Locating a target value of minimum direct gap among crystals that contain potassium

We sought, among 10 crystals that contain potassium, a crystal with a minimum direct gap of 5.81 eV, within 0.20 eV. The minimum direct gap was calculated for one candidate at a time with PBEsol in ABINIT.

For reference, the values of formation energy obtained in earlier calculations are summarised below for all candidates.

| candidate | formation energy (eV/atom) |
|---|---|
| K2HgF4 (I4/mmm) | −2.195 |
| KMgF3 (cubic perovskite) | −3.292 |
| KNaGeF6 (F-43m) | −2.719 |
| Rb2KTaO8 (I-42m) | −1.474 |
| KNbO3 (Amm2) | −2.607 |
| KLi3H8N4 (I-4) | −0.533 |
| Rb2KNbO8 (I-42m) | −1.440 |
| KInS2 (R-3m) | −0.945 |
| KPH2SO3 (Cm) | −1.593 |
| K2CuBiI6 (Fm-3m) | −0.913 |

The choice of the next candidate draws on earlier results for crystals that contain potassium, in which a higher formation energy was mostly accompanied by a smaller minimum direct gap. For KPH2SO3, taken first, the result is 4.68 eV. The value lies below the target. The next candidate, K2HgF4, has a lower formation energy of −2.195 eV/atom and yields 3.38 eV. That K2HgF4 lies further from the target than expected shows that the formation energy is not all that matters. Since the result is too low, a candidate with a lower formation energy was selected, namely KMgF3 (−3.292 eV/atom), which gives 7.40 eV. Joining the last two points by a straight line suggests a formation energy of roughly −2.858 eV/atom. We therefore calculated KNaGeF6 (−2.719 eV/atom), the closest of those left, obtaining 5.95 eV. This crystal is therefore the one sought, and the search ends here.